The aim is to find the isotropic strain that gives W (bcc) a pressure of 30.7 GPa, to within 3.0 GPa. Runs with PBEsol in the unnamed code settle the question. Runs are available only at the following settings: -3, -2.5, -2, -1.5, -1, -0.5, +0.5, +1, +1.5, +2, +2.5 and +3 %.

The first run, at +1.5 %, gives -13.1 GPa. So far the result is too low. It is known that compressing the lattice raises the pressure, which points the search toward -2 %. That run gives 22.2 GPa. A linear estimate based on the last two runs suggests -2.84 %. Since -3 % is the nearest setting available, that is where the next run goes. It gives 35.6 GPa. The last two runs, joined by a straight line, give an estimate of about -2.63 %. The next run therefore goes to -2.5 %, the nearest available setting, giving 28.7 GPa. This meets the target: -2.5 %, with 28.7 GPa.